Using PBE in ABINIT 10.8.3, we calculate the minimum direct gap of 16 crystals that contain oxygen one after another until one reaches 1.0 eV within 0.1 eV. We list the known mean atomic mass of all candidates below.

```
candidate                  mean atomic mass (u)
HfGeO3 (cubic perovskite)                 59.82
LiAlO2 (P4_12_12)                         16.48
ZnBeO2 (I-42d)                            26.60
Cs3Na3Br2O2 (Fmmm)                        65.95
YCuO2 (R-3m)                              46.11
AlIn3O6 (Cm)                              46.74
WSnO5 (Pmc2_1)                            54.65
NbAlO4 (P-4m2)                            30.65
Cs2Al2SO3 (R-3m)                          49.98
SiO2 (I4_1/amd)                           20.03
Sr2HfTiO6 (Fm-3m)                         49.76
Sr2PtTeO6 (I4/m)                          59.39
LiNbO3 (R-3c)                             29.57
Zr4SN4O (Cm)                              46.90
ScGaO3 (R32)                              32.54
K4SnO4 (P-1)                              37.68
```

The choice follows a trend from earlier results for crystals that contain oxygen: those with a higher mean atomic mass mostly show a smaller minimum direct gap.

The search begins with ZnBeO2, which yields 2.7 eV.

To bring the value down, we select YCuO2, whose mean atomic mass of 46.11 u is higher, and obtain 2.7 eV.

Since the result is too high, the next candidate has a higher mean atomic mass. For HfGeO3 (59.82 u), we obtain 1.9 eV.

The value exceeds the target, and we choose Cs3Na3Br2O2, whose mean atomic mass is higher at 65.95 u. It gives 1.0 eV.

This crystal therefore matches the target of 1.0 eV, and the search stops after four runs.